Calculations with r2SCAN in VASP were used to find the share of S replaced by Te giving Cu2HgGeS4 (I-42m) a volume per atom of 23.33 Å³, within 0.50 Å³. The set of settings was fixed in advance at 0, 25, 50, 75 and 100 %, so runs could be made at these values only.

At 0 %, the first run gave 19.91 Å³. With the first run already at the end of the available settings and its result too low, only one side was left to search. The run at 50 % followed and gave 24.18 Å³.

With the target between the values at 0 % and 50 %, the next run was placed at 25 %. It gave 21.93 Å³. Between the neighbouring settings 25 % and 50 % the result passed through 23.33 Å³, but no available setting came within the tolerance. The closest result, 24.18 Å³, came from 50 %. A linear estimate put the crossing at about 41 %.